For Li2ZnCdP2 (R3m), the biaxial strain in the (0001) plane is varied until the calculated mean nearest-neighbour distance equals 2.4887 Å within 0.0007 Å. All runs use PET-OMAD-S in UPET 0.3.1. Calculations are available only at the following settings: -2, -1, 0, +1 and +2 %.

An initial run is made at 0 % and gives 2.4852 Å.
The value so far is too low. Since stretching a crystal usually moves its atoms apart, the next run uses +2 %, which gives 2.4929 Å.
Using a linear estimate from the last two runs, the target lies at about +0.9 %. The nearest available setting, +1 %, gives 2.4889 Å.
This meets the tolerance, and the search is complete after three runs.